### Finding the strain along [010] under uniaxial stress at which WMoN2 (Pmma) has a desired volume per atom

To establish the strain along [010] under uniaxial stress at which the volume per atom of WMoN2 (Pmma) equaled 10.221 Å³ to within 0.008 Å³, a series of PBE calculations was run in VASP 6.6.1. Only the settings 0, +1, +2 and +3 % were available for the calculations.

The starting point was 0 %, with a result of 10.164 Å³.

It is known that stretching a crystal usually gives it more volume. As the current value was too low, +1 % was tried next and yielded 10.217 Å³. The target of 10.221 Å³ was thus met within the tolerance, and no further runs were made.